How we picked a crystal by its mean nearest-neighbour distance from crystals that contain phosphorus

We had 11 crystals that contain phosphorus and wanted one with a mean nearest-neighbour distance of 2.30 Å, give or take 0.03 Å. Each candidate took its own PET-OMAD-S calculation in UPET, one after the other.

The table below gave the mean atomic mass of each candidate, known before the search started.

| candidate | structure | mean atomic mass (u) |
|---|---|---|
| B8SbAsP6 | Amm2 | 29.31 |
| In2SbP | P3m1 | 95.59 |
| Ga2InAs2P | Imm2 | 72.51 |
| Ta6AsP5 | P-62m | 109.62 |
| SiGe5P8 | Pm | 45.64 |
| Cd4Ge4As7P | R3m | 80.97 |
| B8PN7 | P3m1 | 13.47 |
| Ga5As3P2 | R3m | 63.53 |
| GaBPN | P3m1 | 31.38 |
| SrLi4P2 | R-3m | 25.33 |
| ZnIn4P4S | R3m | 68.06 |

For crystals that contain phosphorus, earlier results suggested that when the mean atomic mass was higher, the mean nearest-neighbour distance was mostly larger too. That steered the choice. The first candidate was Ga5As3P2, and its mean nearest-neighbour distance came out as 2.40 Å. With the result above the target, we chose SiGe5P8, which had a lower mean atomic mass at 45.64 u, and got 2.31 Å. This was the crystal we wanted, so we stopped there.